Calculations with rev-vdW-DF2, carried out in VASP, were used to determine the biaxial strain in the (100) plane at which the minimum direct gap of GeSnTeSe (Pmc2_1) equals 0.412 eV within 0.005 eV. Calculations are available only at the following settings: -2, -1, 0, +1 and +2 %.

A first calculation at 0 % gives 0.384 eV. The value is too low, and a single point does not indicate the direction of change. A second run at -2 % gives 0.339 eV. A linear estimate from the last two results places the target near +1.2 %. The closest setting, +1 %, gives 0.415 eV. The result is close enough to 0.412 eV, so no further runs are needed. The search took three runs.